For CdF2 (fluorite), the share of Cd replaced by Mg is sought at which the lattice parameter a equals 5.16 Å to within 0.02 Å. Each run uses CHGNet 0.3.0 in the chgnet package. Calculations are available only at 0, 25, 50, 75 and 100 %.

We start at 50 %, which gives 5.28 Å. This is too high, and one run does not show in which direction to go, so a second run is made at 75 %. It gives 5.15 Å. This meets the target of 5.16 Å within the tolerance, and no further runs are needed. Interpolation between the runs places exactly 5.16 Å at about 73.1 %.